So here's the problem: for LiScAg2Cl6 (Fm-3m), what pressure gives a volume per atom of 23.0 Å³, to within 0.2 Å³? We'll work it out with MACE-MPA-0 calculations in MACE. Runs exist for 0, 1.5, 3, 4.5 and 6 GPa. Those are the only settings we can pick from.

The first run, at 0 GPa, gives 23.5 Å³.

The current value is too high. It is known that pressure lowers the volume per atom. Following that, the next setting is 1.5 GPa, with a result of 22.6 Å³.

The search ends without a match. Settings 0 GPa and 1.5 GPa are neighbours, and the target of 23.0 Å³ lies between their results, but neither result is within the tolerance. The closer of the two is 1.5 GPa, at 22.6 Å³. Drawing a straight line between the two results, the target would be reached at about 0.8 GPa.